This part of the data set looks for a crystal among 12 crystals that contain gallium whose effective hole mass is 0.12 mₑ, to within 0.02 mₑ. Candidates are calculated one after the other with LDA in CP2K. Earlier calculations give the band gap of each candidate, and these values are listed in the following table.

```
candidate,band gap (eV)
Al3GaIn2N6 (P31m),1.65
ScZnGaO4 (R3m),2.41
AlGa2SbAs2 (Cm),0.61
AlGa3P4 (Amm2),1.42
AlGa2In3Se3S3 (Cm),0.63
AlGaIn3P5 (Cm),1.00
Sc2AlGaSe6 (R3),0.67
GaAl3As4 (P-43m),1.10
ZnAlGaSiAs4 (I-4),1.22
Al2Ga4SbAs4P (C2),0.62
Al6GaBP8 (P1),1.23
Ga3Te2Se (C2/m),0.74
```

Earlier results for crystals that contain gallium show that those with a larger band gap mostly have a larger effective hole mass, and this guided the choice of candidates.

1. The search starts with AlGa2In3Se3S3, whose effective hole mass comes out at 0.24 mₑ.
2. Being above the target, this calls for a smaller band gap. The next candidate is therefore AlGa2SbAs2, whose band gap of 0.61 eV leads to 0.11 mₑ.

This crystal is therefore the one the search was looking for, found after two runs.